### SrSe (rock salt): finding the right pressure for a target band gap

Here's the question. At what pressure does the band gap of SrSe (rock salt) reach 1.873 eV, within 0.020 eV? We answer it with PBE calculations in VASP 6.6.1. We can't pick any setting we like. We can run at 0, 2, 4 and 8 GPa, and only there.

Let's begin at 0 GPa. We get 2.235 eV.

Too high at the extreme setting. So we can drop that end and look only the other way. 4 GPa is next. The result is 2.050 eV.

The straight line through the last two results reaches the target near 7.8 GPa. So next is 8 GPa, the closest we have. That gives 1.882 eV.

This one is within the tolerance. So we are finished. It took three runs.

This table collects the runs we just went through, in order.

| pressure (GPa) | band gap (eV) |
|---|---|
| 0 | 2.235 |
| 4 | 2.050 |
| 8 | 1.882 |